Among 13 crystals that contain tin, I searched for one whose minimum direct gap is 0.51 eV to within 0.08 eV. Each candidate was calculated separately with LDA in CP2K.

The table below gives the volume per atom of each candidate, taken from earlier calculations.

| candidate | structure | volume per atom (Å³) |
|---|---|---|
| ZnSn5O6 | P4mm | 16.59 |
| SiSn | C2/m | 25.63 |
| Si2Ge3Sn | I-4m2 | 22.60 |
| GeSnO2 | P4/nmm | 14.90 |
| SnSeS | P-3m1 | 23.02 |
| MgSnO2 | Cm | 16.53 |
| SnS2 | I-42d | 25.03 |
| SnSeS | P6_3mc | 22.96 |
| SnC | R3m | 15.22 |
| Si3Ge2Sn | Imm2 | 22.28 |
| Zn2SnO4 | Imma | 11.27 |
| Ge2SnTe3 | P3m1 | 27.66 |
| SiSn | P-6m2 | 25.80 |

I guide the choice by a trend seen in earlier results for crystals that contain tin: those with a larger volume per atom mostly have a smaller minimum direct gap. My first calculation was for SnC. It gave 2.28 eV. To bring the value down, I picked Ge2SnTe3, with a larger volume per atom (27.66 Å³), and got 0.50 eV. This crystal is the one I was looking for.